Search over strain along [001] under uniaxial stress for the target volume per atom of BaMoS4 (I4_1/a)

At what strain along [001] under uniaxial stress does the volume per atom of BaMoS4 (I4_1/a) reach 28.52 Å³, within 0.01 Å³? Calculations with r2SCAN in VASP were used to find out. Bear in mind that we can only look at -3, -2, -1 and 0 %, since those are the settings for which runs can be done here.

The first run, at 0 %, gives 28.62 Å³. The value so far is too high. Since stretching a crystal usually gives it more volume, the next setting to try is -1 %, which gives 28.52 Å³. The search is finished: the result lies within the tolerance, reached in two runs.